The search concerns which of 9 crystals that contain boron has a volume per atom of 8.45 Å³ to within 0.40 Å³. Candidates are evaluated one by one using PET-MAD-S 1.6 in UPET 0.3.1.

The following table gives the mean atomic mass of each candidate, which is known in advance.

```
candidate	structure	mean atomic mass (u)
ScB12	Fm-3m	13.4
MoB	I4_1/amd	53.4
Ga3BP4	P-43m	43.0
Al2GaBAs4	P3m1	54.3
B6P	R-3m	13.7
Al3GaB2N6	P3m1	21.4
ScZn3B	Pm-3m	50.4
Al2GaInBP5	R3m	40.4
CoMoB	Pnma	55.2
```

In previous results for crystals that contain boron, the mean atomic mass and the volume per atom tend to rise together, so a higher mean atomic mass is taken to indicate a larger volume per atom when candidates are selected.

1. For ScZn3B, chosen as the starting candidate, the volume per atom is found to be 14.50 Å³.
2. A lower mean atomic mass is sought next because the value is too high, and Al3GaB2N6, with a mean atomic mass of 21.4 u, gives 9.12 Å³.
3. Taking a straight line through the preceding two results, a mean atomic mass near 17.8 u is predicted. Among the remaining crystals, B6P (13.7 u) is nearest and yields 8.73 Å³.

This crystal is therefore the one sought, and the search was ended after three runs.